Calculations with LDA in SIESTA 5.4.2 locate the pressure that brings the volume per atom of Pd8SiGe3 (Pmm2) to 13.643 Å³, within 0.050 Å³. The runs are restricted to 0, 4, 8 and 16 GPa.

At 0 GPa the result is 14.146 Å³.

The result is too high, and because pressure lowers the volume per atom, the correction points toward 4 GPa. The run there gives 13.869 Å³.

A straight line through the last two runs reaches the target at about 7.3 GPa, and the nearest available setting, 8 GPa, gives 13.626 Å³.

As this lies within the tolerance, no further runs are needed. The search took three runs.